SrTiO3 (Amm2) with the strain along [001] under uniaxial stress varied to match a required density

Task: find the strain along [001] under uniaxial stress that gave SrTiO3 (Amm2) a density of 5.030 g/cm³, to within 0.009 g/cm³. The calculations were done with PBEsol in GPAW. Calculations were limited to the settings -3, 0, +1.5 and +3 %.

Starting at -3 %, we found 5.211 g/cm³. The result so far was too high. Since stretching a crystal usually lowers its density, the next run used 0 %, which gave 5.131 g/cm³. Treating the last two results as lying on a straight line gave an estimate of about +3.8 %, so the next run was made at +3 %, yielding 5.035 g/cm³. With the result inside the tolerance around the target of 5.030 g/cm³, the search finished after three runs.

The runs, in the order in which they were made, were as follows.

```
strain (%)	density (g/cm³)
-3	5.211
0	5.131
3	5.035
```